## Crystals that contain zirconium: search for a given density of states near the Fermi level

Among 11 crystals that contain zirconium, we looked for a density of states near the Fermi level of 1.14 states/eV per atom to within 0.04 states/eV per atom, calculating one candidate at a time with PBEsol in VASP 6.6.1. The mean nearest-neighbour distance of each candidate was already known from earlier calculations and is listed below.

```
candidate   structure  mean nearest-neighbour distance (Å)
ZrTaSi2          R-3m                                 2.59
Zr4C3N           R-3m                                 2.30
ZrCo        CsCl type                                 2.72
Zr2SiC3            Cm                                 1.87
Zr3P2S3         P-62m                                 2.56
ZrVMo2           P2/m                                 2.66
ZrHfCO           P3m1                                 2.26
ZrTi2C3        I4/mmm                                 2.14
Zr3Ta2C5        P-6m2                                 2.29
Zr3NbN4         Pm-3m                                 2.25
ZrTiMo2Si4         Pm                                 2.51
```

We used a trend from earlier results for crystals that contain zirconium: those with a larger mean nearest-neighbour distance mostly have a higher density of states near the Fermi level.

The first candidate was ZrTaSi2, and its density of states near the Fermi level came out as 0.58 states/eV per atom. This was too low, so a crystal with a larger mean nearest-neighbour distance came next: ZrCo, whose mean nearest-neighbour distance is 2.72 Å. It gave 1.16 states/eV per atom. The result was within the tolerance, and the search ended with this crystal.